Screening crystals that contain carbon for a wanted Debye temperature

Which of 14 crystals that contain carbon has a Debye temperature of 641.08 K, within 20.00 K? To answer this, candidates are calculated one after another with PET-OMat-S in UPET 0.3.1.

The candidates and their known mean atomic masses are listed in the table.

```
candidate  structure  mean atomic mass (u)
TiCr4C5         R-3m                  31.6
ZrMo2CN2      I4/mmm                  53.9
Sc4CN3         Pm-3m                  29.2
Ti2Si3C5        P3m1                  24.0
Sc2CN           R-3m                  29.0
HfNb4C2N3        R3m                  61.6
MoGeSnC         Pmm2                  74.8
Ti4MoAs4C       P3m1                  59.9
VAlSiC           R3m                  29.5
Zr3CN            R3c                  59.9
ZrV2C3        I4/mmm                  38.2
Ru4SiC3           R3                  58.5
Al8Sn3C3        C2/m                  43.4
Si8GeSnC2         Cm                  36.7
```

Among crystals that contain carbon, a higher mean atomic mass has mostly come with a lower Debye temperature in earlier results. The search used this to decide which candidate to try.

Starting with ZrMo2CN2, the calculated Debye temperature is 531.40 K. The value lies below the target. The next candidate, Al8Sn3C3, has a lower mean atomic mass of 43.4 u and gives 305.66 K. The result for Al8Sn3C3 moved away from the target, against the rule of thumb, so the mean atomic mass is not all that counts. The search continues. Since the value is too low, the next candidate is Ti2Si3C5, with a lower mean atomic mass of 24.0 u. Its result is 751.52 K. From a straight line through the last two results, the target should lie at a mean atomic mass of about 28.8 u. Sc2CN, at 29.0 u, is the nearest of those left and gives 646.42 K. This is within the tolerance, and the search ended after four runs with this crystal.